At which biaxial strain in the (001) plane does the density of Ca2SnTeO6 (C2/m) reach 5.08 g/cm³, within 0.01 g/cm³? This is answered by calculations with SevenNet-l3i5 in SevenNet. Calculations are available only at the following settings: 0, +0.5, +1 and +1.5 %.

A first calculation at 0 % returns 5.11 g/cm³.
Because stretching a crystal usually lowers its density, a result that is too high tells us which side to search next. The protocol takes +1 % and obtains 5.06 g/cm³.
A straight line through the last two runs reaches the target at about +0.60 %. The nearest available setting is +0.5 %, which gives 5.08 g/cm³.
The deviation from the target is now within the tolerance. The search therefore ends after three runs.